Selecting among crystals that contain magnesium by effective hole mass

Using GLLB-SC in GPAW 26.7.0, we calculate the effective hole mass of 17 crystals that contain magnesium one by one until we find a value within 0.07 mₑ of 1.32 mₑ. Structural relaxation was done separately, with r2SCAN, ahead of the calculations reported here. The table below lists the minimum direct gap of each candidate, taken from earlier calculations.

\begin{tabular}{lr}
\hline
candidate & minimum direct gap (eV) \\
\hline
MgCdGeSnO6 (R3) & 3.595 \\
MgTe2 (Pa-3) & 1.998 \\
MgPbTeSe (P3m1) & 2.782 \\
Mg2ZnO3 (P-3m1) & 5.733 \\
Mg3Cd3Te5Se (P3m1) & 1.509 \\
Mg2Cd3Hg3Te8 (P222) & 1.113 \\
MgSc4ZnO8 (F-43m) & 6.549 \\
Mg3Zn3Cd2Te8 (Cmm2) & 2.452 \\
MgCd5S6 (Cm) & 2.818 \\
MgCN2 (R-3m) & 7.227 \\
Mg2Zn2SeS3 (P3m1) & 3.240 \\
Ca2MgSe3 (P-3m1) & 4.814 \\
Ca2MgS3 (P-3m1) & 5.531 \\
Mg5HgS6 (P3m1) & 2.710 \\
Mg2ZnHgTe3S (Pmm2) & 1.442 \\
MgCdHgTe3 (P3m1) & 0.840 \\
Mg2TiGeO6 (R3) & 5.697 \\
\hline
\end{tabular}

In earlier results for crystals that contain magnesium, candidates with a larger minimum direct gap mostly showed a larger effective hole mass. That trend guides the selection here.

Starting with MgTe2, we obtain 0.62 mₑ.

Too low. We move to a crystal with a larger minimum direct gap, namely Ca2MgSe3 (4.814 eV), which gives 0.52 mₑ.

Ca2MgSe3 went the wrong way, contrary to the rule of thumb. Clearly the minimum direct gap does not decide everything here, and we carry on. To bring the value up toward the target, we try a larger minimum direct gap. MgCN2, at 7.227 eV, gives 1.54 mₑ.

A straight line through the last two results suggests a minimum direct gap near 6.707 eV. MgSc4ZnO8, at 6.549 eV, is the nearest remaining candidate and yields 1.36 mₑ.

That result is within the tolerance, so this crystal is the one sought.